## Adjusting biaxial strain in the (001) plane to set the density of FePS3 (C2/m)

This search determines the biaxial strain in the (001) plane that brings the density of FePS3 (C2/m) to 3.237 g/cm³, within 0.010 g/cm³. Calculations use rev-vdW-DF2 and are performed in VASP. Runs are available only at the following settings: -2.4, -1.2, 0, +1.2 and +2.4 %.

At -2.4 %, the calculated value is 3.357 g/cm³.

As stretching a crystal usually lowers its density, a value that is too high indicates on which side to continue. The next run uses -1.2 % and yields 3.291 g/cm³.

A straight line through the two most recent results crosses the target at approximately -0.2 %. Calculated at 0 %: 3.234 g/cm³.

This is within the tolerance, and the search ends.